For WMoO4 (single layer), the share of O replaced by S is sought that gives a lattice parameter a of 3.136 Å to within 0.020 Å. Each setting is evaluated with PBEsol in GPAW. Calculations are available only at 0, 25, 50, 75 and 100 %, so the question can be answered only for these settings.

At 0 %, the initial calculation yields 2.802 Å. Because the opening run at the extreme end of the range already produced a value below the target, the search could move in one direction only. At 25 % the result was 2.888 Å. A linear estimate based on the last two results gives about 97 %. At 100 %, the nearest available setting, the value is 3.145 Å. In total three runs were needed, as this result falls within the tolerance.